The question is which biaxial strain in the (001) plane gives InPtRuSb (Cm) a mean nearest-neighbour distance of 2.691 Å, allowing a deviation of 0.002 Å. I answer it with SevenNet, at the SevenNet-l3i5 level. The available settings are limited to -1.2, 0, +1.2 and +2.4 %. No other settings can be run.

A first calculation at 0 % yields 2.706 Å. I next try −1.2 %, because the current value is too high and stretching a crystal usually moves its atoms apart. The run gives 2.691 Å. The result falls inside the tolerance, and I stop the search at this point.